Searching crystals of two elements for a target density

The aim was to identify which of 13 crystals of two elements had a density of 1.580 g/cm³ within 0.300 g/cm³. Candidates were calculated one after the other with PBE in VASP. The previously known mean atomic mass of the candidates is tabulated below.

| candidate | mean atomic mass (u) |
|---|---|
| K4Sn (Im-3m) | 55.0 |
| Be3Al2 (Cmmm) | 16.2 |
| Li2B (I4/mcm) | 8.2 |
| HfC (I-4m2) | 95.3 |
| CaH (Cmcm) | 20.5 |
| CdCo2 (P6/mmm) | 76.8 |
| SiS3 (R-3c) | 31.1 |
| In3As (P2/m) | 104.8 |
| Al5P2 (P-4m2) | 28.1 |
| AuGe7 (Fm-3m) | 88.2 |
| Sn4S (Pm-3m) | 101.4 |
| CsLa5 (P4/mmm) | 137.9 |
| Sn2Sb (Pnnm) | 119.7 |

For crystals of two elements, earlier results indicated that the density was mostly higher when the mean atomic mass was higher. The choice of candidates followed this trend. We began with In3As, which gave 5.492 g/cm³. This result was too high, so a crystal with a lower mean atomic mass was taken next: SiS3, with 31.1 u, gave 2.975 g/cm³. The value lay above the target, and the search moved to a lower mean atomic mass. The candidate Li2B, with a mean atomic mass of 8.2 u, gave 1.255 g/cm³. A linear estimate based on the last two results gave a mean atomic mass of about 12.5 u. The candidate Be3Al2, with 16.2 u, was closest and resulted in 1.712 g/cm³. The search among crystals ended here, as this candidate matched the target within the tolerance.